### Tuning the density of Pd4Si3Ge (Pm) by biaxial strain in the (010) plane

At what biaxial strain in the (010) plane is the density of Pd4Si3Ge (Pm) equal to 7.848 g/cm³, within 0.005 g/cm³? SevenNet-l3i5 calculations in SevenNet give the answer. The available settings are -3, -2, -1 and 0 %, and no others can be run.

First run: 0 %, result 7.785 g/cm³. So far the result is too low. Because stretching a crystal usually lowers its density, the search moves to −2 %, which gives 7.846 g/cm³. That result is close enough to 7.848 g/cm³. The search stops after two runs.